Films with (10-10) faces screened by ionisation energy

Which of 14 films with (10-10) faces has an ionisation energy of 5.17 eV, within 0.07 eV? Candidates are calculated one by one with r2SCAN in the unnamed plane-wave code.

Candidates and their band gap, from earlier calculations:

```
candidate             crystal structure    film  band gap (eV)
Zn2CdHg3Se3S3(10-10)               P31m  18.5 Å            1.0
Al2Ga3InSb6(10-10)                 P31m  13.1 Å            1.0
LiAgCl2(10-10)                     R-3m   6.4 Å            1.8
GaP(10-10)                     wurtzite  10.0 Å            1.7
GaIn5N6(10-10)                     P31m  10.4 Å            0.6
AcN(10-10)                     wurtzite  14.7 Å            0.2
LaYO3(10-10)                        R32   3.5 Å            3.7
K2TiF6(10-10)                     P-3m1   9.9 Å            5.5
AlAgO2(10-10)                  P6_3/mmc  10.0 Å            1.5
Zn3Cd3TeSe3S2(10-10)               P31m  18.9 Å            1.8
CdO(10-10)                     wurtzite   6.3 Å            0.9
BN(10-10)                      wurtzite  11.0 Å            4.4
InN(10-10)                     wurtzite   9.2 Å            0.5
MgZn2Cd3O6(10-10)                  P31m   5.1 Å            1.7
```

Earlier results for films with (10-10) faces show that a larger band gap mostly goes with a higher ionisation energy. This guides the choice. Zn2CdHg3Se3S3(10-10) comes first, with an ionisation energy of 5.80 eV. To bring the value down, the next candidate has a smaller band gap: AcN(10-10) (0.2 eV). It returns 1.80 eV. Joining the last two results by a straight line points to a band gap of roughly 0.9 eV. CdO(10-10) lies nearest with 0.9 eV and yields 6.06 eV. Above target, so InN(10-10) is chosen for its smaller band gap of 0.5 eV. It yields 5.21 eV. Done in four runs: this crystal is the one that was looked for.